We search 11 crystals of space group R3 for one with a minimum direct gap of 3.876 eV to within 0.100 eV, computing each candidate in turn with PBEsol in GPAW.

The table lists the volume per atom for every candidate, taken from previous calculations.

| candidate | volume per atom (Å³) |
|---|---|
| La5YO9 | 15.536 |
| NaLiTa2S6 | 19.820 |
| La5LuO9 | 15.454 |
| Sc3InO6 | 11.830 |
| Cd6TeSeS4 | 26.543 |
| Mg6TeSeS4 | 24.629 |
| MgZn5Te6 | 28.704 |
| Na2NbBiO6 | 12.430 |
| ZnCdGe2O6 | 10.642 |
| Sn3TeSe3S2 | 25.834 |
| GaIn3S6 | 20.885 |

Earlier results for crystals of space group R3 show that a larger volume per atom mostly goes with a smaller minimum direct gap, which guides the choice of candidates.

Starting with MgZn5Te6, we obtain a minimum direct gap of 1.313 eV.

This is too low, so a crystal with a smaller volume per atom follows: La5YO9, with 15.536 Å³. It gives 3.931 eV.

After two runs, this crystal is identified as the one sought.